The aim is to identify, among 12 crystals that contain ruthenium, a crystal whose longitudinal speed of sound is 6.111 km/s within 0.040 km/s. Candidates are calculated sequentially with SevenNet-l3i5, using SevenNet 0.13.0.

Earlier calculations give the following values of volume per atom for the candidates.

```
candidate            volume per atom (Å³)
Ru3Sb (Cu3Au type)                   15.2
Ba2RuSnO6 (Fm-3m)                    14.2
FeRu2Pb (Heusler)                    15.5
FeRu2Sn (Heusler)                    14.8
Al3Ni2Ru (P-3m1)                     12.5
Sc2TaNbRu4 (P4/mmm)                  16.2
TiNbRu2 (P4/mmm)                     15.3
TiNbAl2Ru4 (R-3m)                    14.6
RuRe5 (P-62m)                        14.9
CuRu3 (P4/mmm)                       13.6
Ti2AlRu (P4/mmm)                     15.2
BaLaRu2O6 (Fm-3m)                    13.1
```

For crystals that contain ruthenium, earlier results indicate that the longitudinal speed of sound is mostly lower where the volume per atom is larger. This trend is used to select the next candidate.

Starting with FeRu2Sn, the calculated longitudinal speed of sound is 5.235 km/s.

The result is too low. The next candidate therefore has a smaller volume per atom: BaLaRu2O6, at 13.1 Å³, which gives 5.804 km/s.

Since the value falls short of the target, the search moves to a smaller volume per atom and takes Al3Ni2Ru (12.5 Å³). Its result is 6.086 km/s.

This meets the target within the tolerance, and the crystal sought is thus identified.